The task: find one of 10 crystals with the rock-salt structure whose formation energy is −0.392 eV/atom, within 0.040 eV/atom. We calculate candidates one by one with rVV10 in Quantum ESPRESSO. Earlier work gives us the mean nearest-neighbour distance for all candidates. The table collects them.

| candidate | mean nearest-neighbour distance (Å) |
|---|---|
| SiC | 2.042 |
| BN | 1.770 |
| InN | 2.374 |
| InTe | 3.157 |
| PbTe | 3.281 |
| GeTe | 3.049 |
| InP | 2.792 |
| InSe | 2.978 |
| PbS | 3.003 |
| GeS | 2.753 |

Among crystals with the rock-salt structure, a larger mean nearest-neighbour distance mostly goes with a lower formation energy, as earlier results show. This guides our next pick.

First we calculate InTe. We get −0.306 eV/atom.

We need a lower value, so we move to a larger mean nearest-neighbour distance. PbTe has 3.281 Å and gives −0.409 eV/atom.

This is the crystal we are looking for, so the search ends.